Here's the question: at which biaxial strain in the (100) plane does the volume per atom of ZrHf3O8 (Pmm2) reach 11.07 Å³, to within 0.02 Å³? We answer it with PBEsol calculations in VASP 6.6.1. Here the choice is fixed in advance: a run is possible at 0, +0.75, +1.5 and +2.25 % and at no other setting.

At 0 %, the first calculation comes out at 10.87 Å³.

Here is the reasoning. The value is too low, and stretching a crystal usually gives it more volume. Following that, we pick +1.5 % and get 11.07 Å³. So we are within the tolerance of the target and can stop here.